We seek the biaxial strain in the (001) plane at which Si3GeO8 (C2/m) has a density of 4.86 g/cm³ (tolerance 0.01 g/cm³). The density is calculated with PBEsol, using Quantum ESPRESSO. The runs are restricted to -2.4, -1.6, -0.8 and 0 %, and no other settings are available.

The first run, at 0 %, gives 4.79 g/cm³. The value so far is too low. Since stretching a crystal usually lowers its density, the next setting to try is -0.8 %, which gives 4.82 g/cm³. A linear estimate from the last two runs puts the target near -1.87 %. We take the closest setting, -1.6 %, and obtain 4.86 g/cm³. That is close enough to the target, so we stop here.